## Mean nearest-neighbour distance of GaN (wurtzite) as a function of pressure

A series of PBEsol calculations with VASP was used to identify the pressure at which the mean nearest-neighbour distance of GaN (wurtzite) comes to 1.9085 Å, within 0.0020 Å. Calculations are available only at the following settings: 0, 4, 8 and 12 GPa.

The first setting, 8 GPa, gives a value of 1.9201 Å.

It is known that pressure usually brings the atoms closer together. As the value so far was too high, the search moved to 12 GPa, where the result was 1.9091 Å.

With the target of 1.9085 Å reproduced within the tolerance, the search is complete.